Among 10 crystals that contain indium, a crystal with an estimated Vickers hardness of 5.1 GPa, within 0.1 GPa, was sought. The estimated Vickers hardness was calculated for one candidate at a time with PBE+D3 in CP2K 2026.2. Earlier calculations give the following values of the bulk modulus for the candidates.

```
candidate      structure  bulk modulus (GPa)
Ga3In2As4P           R3m                60.2
AlIn3SbAs3          P3m1                50.8
AlInAsP             P3m1                65.1
AlIn2AsP2           P3m1                64.4
InN          zinc blende               124.9
InAlSb2              R3m                45.6
InP          zinc blende                62.0
Al3InSb2As2         Pmm2                55.8
AlInP2               R3m                72.1
In2BP3             I-4m2                80.0
```

Among crystals that contain indium, a higher bulk modulus has mostly gone with a higher estimated Vickers hardness in earlier results, and the selection was made accordingly. The first candidate is AlInP2, with an estimated Vickers hardness of 5.7 GPa. Too high. Moving to a lower bulk modulus, the next candidate is Ga3In2As4P (60.2 GPa), which yields 5.1 GPa. This crystal is the one sought, and the search ends after two runs.